PBEsol calculations in Quantum ESPRESSO 7.5 are used to find the biaxial strain in the (001) plane that gives Si2GeSn (P-4m2) a Young's modulus of 109.6 GPa. A result within 0.6 GPa counts as a match. The settings that can be computed are -2, -1, 0, +1 and +2 %.

First run: 112.0 GPa at 0 %. The value lies above the target. A second point is needed. At -2 %, the result is 115.6 GPa. The last two points, joined by a straight line, meet the target at about +1.3 %. The closest setting on offer is +1 %. There the value is 109.3 GPa. The target is met at +1 %, where the value is 109.3 GPa.